Calculations with PET-MAD-S 1.6 in UPET 0.3.1 serve to determine the pressure at which AlIr (CsCl type) reaches a density of 13.625 g/cm³, within 0.030 g/cm³. Calculations can be carried out only at the following settings: 0, 2, 4, 6 and 8 GPa.

A first run at 0 GPa yields 13.511 g/cm³.

At this stage the value is too low. Given that pressure raises the density, 4 GPa is the setting to try next, and it gives 13.774 g/cm³.

Next, a linear estimate through the last two runs gives about 1.7 GPa, so the run is made at 2 GPa, the nearest available. It gives 13.644 g/cm³.

Here the result falls within the tolerance, which concludes the search.